# Picking one of the crystals of space group Cc by its volume per atom

Using PBEsol in GPAW 26.7.0, we calculate the volume per atom of 11 crystals of space group Cc, one at a time, until we find one at 30.2 Å³ within 0.4 Å³. Here is the mean atomic mass of each candidate, known before the search begins.

```
candidate,mean atomic mass (u)
Al2AsP,39.96
SiGeN2O,28.95
Ga3InAs4,77.96
VMnPN,37.72
SiGe,50.36
SiGeSb2O,72.05
Cu2SiSe3,65.35
SiGeP2O,35.73
InCuSeS,72.35
Zn3CdHgTe5,114.71
SiGeAs2O,53.31
```

When choosing among crystals of space group Cc, it helps that a higher mean atomic mass has mostly gone with a larger volume per atom in earlier results for such crystals. We let this guide the search. First up is Al2AsP. Its volume per atom is 21.7 Å³. The result is below the target. We therefore move to a higher mean atomic mass and try Ga3InAs4 (77.96 u), which gives 24.2 Å³. That is too low, so next we take a crystal with a higher mean atomic mass: Zn3CdHgTe5, whose mean atomic mass is 114.71 u. It gives 30.2 Å³. So this crystal is the one we were searching for, and we can stop here.